### Pressure of Sc (hcp) as a function of biaxial strain in the plane normal to [001]

PBE calculations with the unnamed code locate the biaxial strain in the plane normal to [001] giving Sc (hcp) a pressure of 2.0 GPa (tolerance 0.2 GPa). The accessible settings are restricted to -2.5, -2, -1.5, -1, -0.5, +0.5, +1, +1.5, +2, +2.5 and +3 %.

A first calculation at +1.5 % yields -1.1 GPa.

The value is too low. Since stretching a crystal lowers the pressure in it, the next setting is -1 %, which gives 0.8 GPa.

A linear estimate from the last two runs points to about -2.58 %. We run the nearest setting, -2.5 %, and obtain 2.1 GPa.

With this result within tolerance, the search for 2.0 GPa ends.

Below, each run is listed in the order in which it was made.

```json
[
  {"strain (%)": 1.5, "pressure (GPa)": -1.1},
  {"strain (%)": -1, "pressure (GPa)": 0.8},
  {"strain (%)": -2.5, "pressure (GPa)": 2.1}
]
```